Tuning the strain normal to the plane of HfCo6Ge6 (P6/mmm) by varying the biaxial strain in the (10-10) plane

For HfCo6Ge6 (P6/mmm), find the biaxial strain in the (10-10) plane that gives a strain normal to the plane of -1.007 %, within 0.100 %. Method r2SCAN, program unnamed. Runs are possible only at -1.6, -0.8, +0.8 and +1.6 %.

At +0.8 % the result is -0.513 %. A crystal that is stretched in a plane usually gets thinner across it. With the value too high, this points to +1.6 %, which gives -1.006 %. This is within tolerance, and the search ends after two runs.